We search 14 silicon vacancies for a defect formation energy of 3.195 eV, with a tolerance of 0.200 eV, calculating one candidate at a time with PBEsol in VASP.

From previous calculations we already know the outward shift of the neighbours of each candidate. These values are collected in the following table.

| candidate | crystal structure | defect | mean outward shift of neighbours (Å) |
|---|---|---|---|
| Ti3TaSi4 | Pmmm | Si vacancy (site 1 of 2), cell of 31 atoms | −0.03 |
| Ca3SiO | Imma | Si vacancy, cell of 29 atoms | 0.06 |
| Si11C | Cm | Si vacancy (site 2 of 11), cell of 35 atoms | −0.39 |
| TiSi | Cmmm | Si vacancy, cell of 31 atoms | −0.02 |
| ZrTi3Si8 | Amm2 | Si vacancy (next to 2 Si, 4 Ti and 2 Zr), cell of 35 atoms | −0.06 |
| MgZnSiO4 | I2_12_12_1 | Si vacancy, cell of 27 atoms | 0.20 |
| Si3SnC4 | Cm | Si vacancy (site 3 of 3), cell of 31 atoms | 0.47 |
| Ta2Si | I4/mcm | Si vacancy, cell of 23 atoms | −0.07 |
| LaSi | Pnma | Si vacancy, cell of 31 atoms | 0.08 |
| Si5Ge2 | R3m | Si vacancy (site 6 of 10), cell of 41 atoms | −0.43 |
| TiNiSi4 | R-3m | Si vacancy (10-fold site), cell of 23 atoms | −0.05 |
| WMoSi4 | P2_1/m | Si vacancy (next to 3 Mo, 5 Si and 2 W), cell of 23 atoms | −0.02 |
| TaSiC2 | P3m1 | Si vacancy (site 2 of 4), cell of 47 atoms | 0.45 |
| Si4Ge3Sn | P3m1 | Si vacancy (next to 1 Ge and 3 Si), cell of 31 atoms | −0.55 |

Among silicon vacancies, a larger outward shift of the neighbours has mostly gone with a higher defect formation energy in earlier results. This helps us decide which candidate to try.

Our first candidate, the Si vacancy in Si4Ge3Sn, gives 0.625 eV. This is too low, so the next candidate should have a larger outward shift of the neighbours: the Si vacancy in Si11C, with −0.39 Å. It gives 2.462 eV. To bring the value up, we pick a crystal with a larger outward shift of the neighbours: the Si vacancy in Ta2Si, at −0.07 Å. This gives 1.821 eV. Contrary to the rule of thumb, the Si vacancy in Ta2Si takes us further from the target. Clearly the outward shift of the neighbours does not decide everything, but we carry on. To bring the value up, we pick a crystal with a larger outward shift of the neighbours: the Si vacancy in Ca3SiO, at 0.06 Å. This gives 3.308 eV. The target of 3.195 eV is met within the tolerance, so this is the crystal we wanted.